# A crystal with the target electron affinity among films with (11-20) faces

I want to find which of 12 films with (11-20) faces has an electron affinity of 1.501 eV, within 0.050 eV. I calculate the electron affinity one candidate at a time with PW91 in SIESTA. Before these calculations I relaxed the structures with PBEsol.

Earlier calculations give the following band gap for the candidates:

```
candidate,crystal structure,film,band gap (eV)
B2PN(11-20),R3m,7.2 Å,0.194
Si(11-20),P6_3/mmc,"7.7 Å, H-capped",1.739
PtTeSe(11-20),P3m1,3.9 Å,0.179
Cd5SeS4(11-20),R3m,4.2 Å,2.326
Pb5Te2Se2S(11-20),R3m,8.8 Å,1.066
KNaI2(11-20),R-3m,7.1 Å,3.403
HgCdSe2(11-20),P3m1,6.5 Å,1.662
Hf2NiPtSn2(11-20),R3m,4.4 Å,0.330
VGaC2(11-20),P6_3mc,5.0 Å,0.349
GaIn2SbAs2(11-20),P3m1,6.5 Å,0.343
Mg3HgTe3S(11-20),P3m1,8.9 Å,2.023
MgZnCd2S4(11-20),P3m1,4.0 Å,3.076
```

The choice is guided by earlier results for films with (11-20) faces, where a larger band gap has mostly come with a smaller electron affinity.

I start with HgCdSe2(11-20), which gives 3.929 eV. That is too high, so I take a crystal with a larger band gap: KNaI2(11-20), with 3.403 eV. It gives 1.535 eV. I stopped here, since this crystal fits the target of 1.501 eV.